Using PW91 in GPAW, we searched for the strain along [001] under uniaxial stress at which the band gap of ZrHfO4 (P-4m2) came to 3.94 eV, within 0.02 eV. All crystals had first been relaxed with PBEsol, and these structures were then used for the calculations. For this question, the available settings were -3, -2, -1 and 0 %, and each run used one of these values.

The first run, at -1 %, gave 4.05 eV. The value was above the target. Since one run could not show the direction, a second run was made at -3 %, which gave 3.81 eV. From a straight line through the two most recent runs, the target lay at about -1.9 %. The next run was made at -2 %, the nearest available setting, and gave 3.94 eV. This was within the tolerance of the target, so the search ended.